## Searching crystals that contain zinc for a given volume per atom

Which of these 9 crystals that contain zinc reaches a volume per atom of 16.361 Å³, to within 0.600 Å³? Candidates were calculated one by one, PET-OMat-S in UPET.

The mean atomic mass of each candidate is already known:

| candidate | structure | mean atomic mass (u) |
|---|---|---|
| ZnCu2SnTe3S | P1 | 91 |
| Zn2SiO4 | spinel | 32 |
| MgSc4ZnO8 | F-43m | 28 |
| La2Zn3Ni3PdGe3 | P3m1 | 81 |
| Zn3As2 | P4_2/nmc | 69 |
| Mg4ZnCd3Te8 | R3m | 95 |
| Mg4ZnPd | C2/m | 45 |
| Mg3Zn3Al4N8 | C2 | 27 |
| Ti3Zn | Pmm2 | 52 |

Among crystals that contain zinc, a higher mean atomic mass has mostly gone with a larger volume per atom in earlier results, so the search uses that.

La2Zn3Ni3PdGe3 first: 17.299 Å³.

That is above target. Next is Ti3Zn, with a lower mean atomic mass of 52 u. Result: 16.468 Å³.

That is close enough to 16.361 Å³ to be within the tolerance, so this crystal is the one sought.